# Tuning the mean nearest-neighbour distance of NaInS2 (R-3m) by share of S replaced by Se

Target: a mean nearest-neighbour distance of 2.820 Å for NaInS2 (R-3m), within 0.006 Å. The setting varied is share of S replaced by Se, and the mean nearest-neighbour distance is calculated with PET-OMAD-S using UPET 0.3.1. Runs are available only at 0, 25, 75 and 100 %.

A first calculation at 0 % returns 2.695 Å.
Run one was made at the end of the range and returned too low a value. That leaves settings on one side only. 75 % comes next and gives 2.765 Å.
Since the last step moved toward the target without reaching it, the next run is at 100 %. Result: 2.824 Å.
Since this is within tolerance, the search ends after three runs.
Between the runs, interpolation puts exactly 2.820 Å at about 98.3 %.